We sought the biaxial strain in the (0001) plane at which the mean nearest-neighbour distance of Zn2SeS (P3m1) reaches 2.391 Å, within 0.001 Å, using Stillinger-Weber calculations in LAMMPS. Runs are available at -0.8, 0, +0.8 and +1.6 % and at no other settings.

The first run, at -0.8 %, gives 2.378 Å.

The value obtained so far is too low. Since stretching a crystal usually moves its atoms apart, the next run was made at +0.8 %, which gives 2.388 Å.

From the last two runs, a linear estimate puts the target at approximately +1.28 %. At +1.6 %, the closest available setting, the value is 2.393 Å.

Neither +0.8 % nor +1.6 %, which are neighbours among the available settings, gives a result within the tolerance, although the target of 2.391 Å lies between the two. The closer is +1.6 %, at 2.393 Å. A straight-line estimate between the two results places the target at approximately +1.28 %.